# Identification of a crystal with a target ionisation energy among films that contain gallium

Which of the 13 films that contain gallium has an ionisation energy of 5.8 eV? A result within 0.1 eV is accepted, and the ionisation energy is obtained for each candidate separately from PBEsol calculations in VASP. The following values of the band gap are available from earlier calculations.

```
candidate          crystal structure    film  band gap (eV)
ScGaO3(10-10)               P6_3/mmc   5.7 Å           1.38
GaCuSe2(110)                   I-42d  13.8 Å           0.84
Al3GaBiAs3(11-20)                R3m  10.3 Å           0.28
Ga4InAs5(100)                    I-4   4.6 Å           0.49
Al4GaAs5(100)                    I-4   9.0 Å           0.53
GaIn2N3(11-20)                  P3m1   5.1 Å           0.57
Al2GaP3(11-20)                  P3m1   5.8 Å           0.39
Ga2InAs3(010)                 Cmc2_1  10.6 Å           0.82
Ga3SbAs2(010)                   Imm2  12.4 Å           0.50
GaN(110)                 zinc blende   4.8 Å           1.29
GaInTl2Se4(110)                 P2/m   6.8 Å           1.25
Al2Ga2SbAsP2(010)                 Cm   8.0 Å           0.95
GaInBP3(11-20)                  P3m1   7.5 Å           0.87
```

For films that contain gallium, earlier results indicate that the ionisation energy is mostly higher where the band gap is larger. This trend is used in choosing the next candidate.

1. The first candidate is Al2GaP3(11-20), and its ionisation energy is found to be 5.6 eV.
2. A value below the target calls for a crystal with a larger band gap. The choice falls on Al4GaAs5(100) (0.53 eV), which yields 4.9 eV.
3. The result for Al4GaAs5(100) has moved away from the target, contrary to the rule of thumb, so the band gap is evidently not all that matters. The search is nevertheless continued. A value below the target calls for a crystal with a larger band gap. The choice falls on ScGaO3(10-10) (1.38 eV), which yields 5.8 eV.

This crystal meets the target within the tolerance, and no further candidates are examined after three runs.